Films that contain antimony screened by ionisation energy

Here the question is which of 15 films that contain antimony reaches an ionisation energy of 5.38 eV, give or take 0.07 eV. The ionisation energy is computed for one candidate at a time, with PBE in GPAW 26.7.0.

The table below gives the band gap for each candidate, taken from earlier calculations.

| candidate | crystal structure | film | band gap (eV) |
|---|---|---|---|
| Al2InSb2As(11-20) | P3m1 | 8.7 Å | 0.9 |
| Sb2As2Te3S3(010) | C2/m | 4.0 Å | 1.5 |
| AlGa2SbP2(11-20) | P3m1 | 8.1 Å | 1.0 |
| AlGa4Sb5(100) | Imm2 | 4.4 Å | 1.0 |
| GaSb(11-20) | wurtzite | 8.8 Å | 1.0 |
| GaIn2Sb2As(010) | Cm | 9.0 Å | 0.8 |
| Ga3Sb2As(11-20) | P3m1 | 6.4 Å | 0.2 |
| AlInSbP(11-20) | R3m | 4.3 Å | 1.6 |
| K2Sn2SbAs(11-20) | P3m1 | 6.5 Å | 0.5 |
| In3Sb2As(010) | Imm2 | 6.9 Å | 0.4 |
| AlGa3SbAs3(11-20) | P3m1 | 8.3 Å | 1.2 |
| Al3Ga3Bi2SbAs3(010) | Cm | 12.8 Å | 0.6 |
| LuY2Ni3Sb3(11-20) | P3m1 | 4.5 Å | 0.3 |
| CaZn2Sb2(10-11) | P-3m1 | 13.8 Å | 0.4 |
| GaAlSb2(11-20) | R3m | 4.4 Å | 1.2 |

We can use a trend from earlier results for films that contain antimony: those with a larger band gap mostly show a higher ionisation energy. AlGa3SbAs3(11-20) is the first candidate. Its result is 5.07 eV. The result lies below the target, so we pick Sb2As2Te3S3(010), whose band gap of 1.5 eV is larger. Its result is 5.30 eV. We next take AlInSbP(11-20), whose band gap of 1.6 eV is closest to the linear estimate of 1.6 eV from the last two results. It gives 5.35 eV. This crystal therefore meets the target of 5.38 eV, and the search is complete.